Finding the strain along [0001] under uniaxial stress that gives GaN (wurtzite) a wanted volume per atom

I ask at which strain along [0001] under uniaxial stress the volume per atom of GaN (wurtzite) reaches 11.183 Å³, within 0.010 Å³, and answer it with PET-OMAD-S calculations in UPET 0.3.1. The available settings are limited to -3, -2, -1 and 0 %. No other settings can be run.

I start at 0 % and obtain 11.380 Å³. With the value too high at this point, I use the fact that stretching a crystal usually gives it more volume. Accordingly I run −1 % next, which gives 11.310 Å³. Drawing a straight line through the two latest results, I expect the target at roughly −2.8 %. The nearest setting I can use is −3 %. It gives 11.179 Å³. This result lies close enough to 11.183 Å³, and the search ends after three runs.